A worked example: strain along [1-100] under uniaxial stress and the volume per atom of Ga3As2P (P3m1)

For Ga3As2P (P3m1), we look for the strain along [1-100] under uniaxial stress that gives a volume per atom of 21.41 Å³ (within 0.02 Å³). Calculations with PBEsol in VASP will tell us. The answer must come from the settings we can actually run. Those are -3, -2, -1 and 0 %, and only those.

We start at 0 %. The result is 21.77 Å³. Physics tells us that stretching a crystal usually gives it more volume. The value is too high, so we step to -1 %. The result is 21.65 Å³. A linear estimate gives about -3.0 %. We pick -3 %, the closest available setting. The run gives 21.41 Å³. The result lies within the tolerance. The search is over after three runs.